Calculations with PBEsol in VASP 6.6.1 are used to find the share of Ni replaced by Pd that brings the maximum atomic spin moment of FeNi3 (Cu3Au type) to 2.910 μB, within 0.020 μB. Calculations can be done at 0, 16.7, 66.7, 83.3 and 100 % and at no other setting.

A first calculation at 66.7 % yields 3.142 μB. The value is too high. Since a single run does not show the direction, a second one follows at 0 % and gives 2.833 μB. A straight line through the last two runs reaches the target at about 17 %. The nearest setting available is 16.7 %, which gives 2.913 μB. The result lies close enough to 2.910 μB, so the search stops after three runs.